### The band gap of AlBO3 (R-3c) as a function of biaxial strain in the (0001) plane: work so far

At which biaxial strain in the (0001) plane does AlBO3 (R-3c) reach a band gap of 5.848 eV, within 0.001 eV? We settle this with PBEsol calculations done in Quantum ESPRESSO 7.5. The calculations can be done at -3, -1.5, 0, +1.5 and +3 % and at no other settings.

Our first calculation was done at 0 %. It gives 5.796 eV.

The value is below the target. With only one point we cannot yet see the direction, so the next run was at +1.5 %, giving 5.719 eV.

A linear estimate from the two most recent runs gives about -1.0 %. The nearest available setting is -1.5 %, which yields 5.848 eV.

This lies close enough to the target value of 5.848 eV, so no further runs are needed.